We calculate the mean nearest-neighbour distance of NiO2 (P-3m1) with PET-MAD-S 1.6+D3(BJ) in UPET at several values of the biaxial strain in the (0001) plane until it equals 1.8525 Å within 0.0008 Å. Only the settings -1, -0.5, 0, +0.5 and +1 % are available for runs.

First, at +0.5 %, the result is 1.8611 Å.

The current value is too high. As stretching a crystal usually moves its atoms apart, -0.5 % is the setting to try next. It gives 1.8529 Å. The result is close enough to 1.8525 Å, so the search is complete after two runs.